Finding the strain along [0001] under uniaxial stress that gives GaAlAs2 (R3m) a wanted band gap

Using PBEsol in VASP, the band gap of GaAlAs2 (R3m) is calculated at several values of the strain along [0001] under uniaxial stress until it comes to 0.35 eV, within 0.02 eV. The available settings are -4.5, -3, -1.5 and 0 %. Runs at other values are not possible.

A first calculation at 0 % gives 0.81 eV. Next run: -1.5 %, which gives 0.71 eV. It was chosen because the first run used a setting at one end of the range and gave too high a value, so all remaining candidates lie on one side. The change went the right way, so we go on to -4.5 %. The result is 0.36 eV. With this, the target 0.35 eV is met within the tolerance. The search is complete.